Dependence of the lattice parameter b of Ba2SiO4 (Pnma) on pressure, with a search for a set value

For Ba2SiO4 (Pnma), the pressure is sought at which the lattice parameter b comes to 5.97 Å, with a tolerance of 0.01 Å. Each run uses rigid-ion Morse as implemented in LAMMPS. The available runs are restricted to the settings 0, 1.5, 3 and 6 GPa.

Starting at 6 GPa, the calculation returns 5.78 Å.

As the current value is too low and pressure usually shortens the lattice parameters, the search moves to 3 GPa. The result there is 5.87 Å.

From the last two runs, a linear estimate puts the target at approximately -0.3 GPa. The next run is therefore at 0 GPa, the nearest setting available, and gives 5.97 Å.

With this result the target of 5.97 Å is met within the tolerance, and the search ends.